Adjusting share of Si replaced by Sn to reach a target density in Si (diamond)

For Si (diamond), the share of Si replaced by Sn is sought at which the density equals 2.291 g/cm³ to within 0.200 g/cm³. The density is calculated with PBEsol using VASP 6.6.1. Only the settings 0, 37.5, 50, 75 and 100 % were available for the calculations.

A first calculation was made at 37.5 %. It gave 4.119 g/cm³.

The value exceeds the target, and one run alone does not indicate the direction. A second run at 50 % gave 4.519 g/cm³.

The direction taken was wrong. The next calculation, at 0 % on the other side, gave 2.323 g/cm³.

This result falls within the accepted tolerance around the target of 2.291 g/cm³. No further setting was tested.

The following table lists the runs in the order of their execution.

| share replaced (%) | density (g/cm³) |
|---|---|
| 37.5 | 4.119 |
| 50 | 4.519 |
| 0 | 2.323 |